Question: at which strain along [110] under uniaxial stress does the band gap of SrC2 (I4/mmm) reach 1.625 eV, within 0.009 eV? Calculations with PBE in GPAW are used to find out. We can set up runs at -3, -1.5, 0, +1.5 and +3 % and at no other setting.

Starting at +1.5 %, the calculation gives 1.734 eV. The value is above the target. To learn the direction, 0 % is tried next and gives 1.694 eV. Straight-line estimate: -2.6 %. The run at -3 %, nearest to it, yields 1.603 eV. The runs at -3 % and 0 % bracket the target. A run at -1.5 % in between gives 1.650 eV. Result: no setting found. The target, 1.625 eV, lies between what -3 % and -1.5 % give. These two are neighbours and both fall outside the tolerance. Of the two, -3 % is closer, at 1.603 eV. A linear estimate places the target near -2.3 %.

The table gives every run from this search, in order of execution.

<table>
<tr><th>strain (%)</th><th>band gap (eV)</th></tr>
<tr><td>1.5</td><td>1.734</td></tr>
<tr><td>0</td><td>1.694</td></tr>
<tr><td>-3</td><td>1.603</td></tr>
<tr><td>-1.5</td><td>1.650</td></tr>
</table>